## The surface energy of GeO2 (P3_221) as a function of thickness of a film with (0001) faces

For GeO2 (P3_221), we seek the thickness of a film with (0001) faces at which the surface energy comes to 0.677 J/m² within 0.040 J/m², using r2SCAN calculations in GPAW. Calculations are available only at 5.7, 7.6, 9.5 and 11.4 Å, so the answer must be chosen from these settings.

Starting at 9.5 Å gives 0.767 J/m².
The value is too high so far, and the direction of change is not yet known, so 5.7 Å is tried next. The result is 1.943 J/m².
After the step in the wrong direction, the search reverses and continues at 11.4 Å with a result of 0.675 J/m².
The target of 0.677 J/m² is thereby reached within the tolerance, after three runs in total.